### Solving for the strain along [100] under uniaxial stress at which Ba3Ti2SnO9 (Cmmm) reaches a target volume per atom

The target is a volume per atom of 13.195 Å³ for Ba3Ti2SnO9 (Cmmm), within 0.020 Å³. The setting to vary is the strain along [100] under uniaxial stress. Each run uses r2SCAN in the unnamed plane-wave code. Only the following settings can be computed: -2.4, -1.2, 0, +1.2 and +2.4 %.

We start at -1.2 %. The result is 13.108 Å³. The value so far is too low. We know that stretching a crystal usually gives it more volume. The next setting is therefore 0 %. It gives 13.192 Å³. Target reached: at 0 %, the value is 13.192 Å³. The search needed two runs.